## Finding the strain along [11-20] under uniaxial stress that gives GeSn (wurtzite) the wanted mean nearest-neighbour distance

At which strain along [11-20] under uniaxial stress does the mean nearest-neighbour distance of GeSn (wurtzite) come to 2.6802 Å, within 0.0007 Å? Calculations with PBE in the unnamed plane-wave code answer this. Runs are possible at -1.6, -0.8, 0, +0.8 and +1.6 % and at no other setting.

A first run at −1.6 % gives 2.6748 Å.

With the result too low, the choice of the next setting follows from the fact that stretching a crystal usually moves its atoms apart. Running −0.8 % gives 2.6804 Å.

That is within the accepted range of the target, so the search finishes here.